The question considered here is which biaxial strain in the (0001) plane gives ZrS2 (CdI2 type) a volume per atom of 21.300 Å³, to within 0.030 Å³. It is answered with PBE+D3(BJ) calculations carried out in GPAW. The set of settings at which calculations were possible is limited to -1.5, -1, -0.5 and 0 %.

Calculated at 0 %, the value is 21.667 Å³. The value obtained so far is too high. Since stretching a crystal usually gives it more volume, the next run uses -0.5 %, which gives 21.492 Å³.

A straight line through the last two results reaches the target at about -1.05 %. The nearest available setting is -1 %, which gives 21.316 Å³. This value meets the target of 21.300 Å³ within the tolerance, so no further runs are required.